### Setting the pressure to obtain a target mean nearest-neighbour distance for Ga2Au (antifluorite)

We want to know the pressure for which the mean nearest-neighbour distance of Ga2Au (antifluorite) comes to 2.56 Å within 0.01 Å. Calculations with r2SCAN, carried out in the unnamed plane-wave code, will tell us. Only 0, 2.5, 5 and 10 GPa are available as settings for the runs, and any answer must be chosen from among them.

As a starting point we take 0 GPa, and the result is 2.64 Å. Our current result is too high, and we know that pressure usually brings the atoms closer together. This tells us which side of the range to search, and the next run, with 2.5 GPa, gives 2.62 Å.

If we draw a straight line through the two most recent results, it meets the target near 10.0 GPa. We therefore run at 10 GPa, the closest setting we can use, and get 2.56 Å. That is close enough to the target of 2.56 Å, and the search stops after three runs.